# Which strain along [100] under uniaxial stress brings W4Te7Se (Pm) to the target minimum direct gap?

Here we search for the strain along [100] under uniaxial stress at which the minimum direct gap of W4Te7Se (Pm) equals 0.848 eV to within 0.005 eV, using r2SCAN+rVV10 in VASP. The workflow supports runs at 0, +0.8, +1.6 and +2.4 % and at no other settings.

Our first run is at 0 % and gives 0.942 eV. A first run at the outermost setting gave a value that was too high. The only way to go from there is toward the other end, so we tried +0.8 % next and got 0.919 eV. The direction was right, the distance too short. A run further along at +2.4 % gives 0.848 eV. That falls within the tolerance, which finishes the search after three runs.

The table below lists every run from this section in the order it was carried out.

```json
[
  {"strain (%)": 0, "minimum direct gap (eV)": 0.942},
  {"strain (%)": 0.8, "minimum direct gap (eV)": 0.919},
  {"strain (%)": 2.4, "minimum direct gap (eV)": 0.848}
]
```